This record covers a search among 10 crystals that contain niobium for a formation energy of -0.855 eV/atom within 0.070 eV/atom. The formation energy of each candidate was calculated individually, using PBE+D3(BJ) in VASP.

From earlier calculations, the mean nearest-neighbour distance was available for every candidate:

```
candidate	structure	mean nearest-neighbour distance (Å)
NbSbS4	Cm	2.4813
NbBiTe2Se2	P-6m2	2.8941
Nb3ReS8	R3m	2.4153
NbWO4	Cm	2.0395
NbMo3Te3Se2S3	Pm	2.5126
NbV3Se4S4	P-6m2	2.4299
Nb4Se7S	P3m1	2.5710
TaNbPdSe6	Cm	2.5307
NbSnTe4	P-3m1	2.8841
HfNbGe2O8	Pmm2	1.9448
```

Previous results for crystals that contain niobium had shown that a larger mean nearest-neighbour distance was mostly accompanied by a higher formation energy, and the next pick was based on this.

The first candidate was TaNbPdSe6, with a formation energy of -0.681 eV/atom.

Too high. The next candidate, NbV3Se4S4, had a smaller mean nearest-neighbour distance (2.4299 Å) and gave -0.884 eV/atom.

The result met the target of -0.855 eV/atom within the tolerance, so this was the crystal being sought.